Which of 10 crystals of space group Cm has a band gap of 1.62 eV, within 0.06 eV? Calculations with HSE06@PBE in GPAW answer this, one candidate at a time. The geometries on which these values rest were obtained earlier by relaxation with PBE.

The mean atomic mass is already known for every candidate and is listed in the table below.

| candidate | mean atomic mass (u) |
|---|---|
| Mg4Cd2Te3Se2S | 74.6 |
| Lu4S3O3 | 84.4 |
| Ge5Te4S | 90.6 |
| AlGa4Sb3P2 | 73.3 |
| Zn2Cd3TeSe4 | 91.1 |
| AlGa4P5 | 46.1 |
| AlGa2InAsP3 | 56.1 |
| Ge2SnTe3 | 107.8 |
| Sn4Se5S3 | 80.5 |
| Cs4Sb3As2P | 107.8 |

Earlier results for crystals of space group Cm show that those with a higher mean atomic mass mostly have a smaller band gap. This guides the choice among the candidates.

Taking Ge5Te4S as the first candidate, we obtain a band gap of 0.87 eV. This is too low, so a crystal with a lower mean atomic mass comes next: AlGa4Sb3P2, whose mean atomic mass is 73.3 u. It gives 1.01 eV. Being too low, this points towards a lower mean atomic mass. The candidate AlGa2InAsP3, with a mean atomic mass of 56.1 u, gives 1.43 eV. Joining the last two results by a straight line suggests a mean atomic mass of about 48.3 u for the target. Among the crystals not yet calculated, AlGa4P5, with 46.1 u, lies nearest, and its result is 2.30 eV. With the value of 1.43 eV for AlGa2InAsP3 as the nearest result, the search has reached its end. What has been computed so far, read together with the rule that shaped the search, requires a mean atomic mass between 46.1 u and 56.1 u. Among the candidates still untried, none has a mean atomic mass in that range.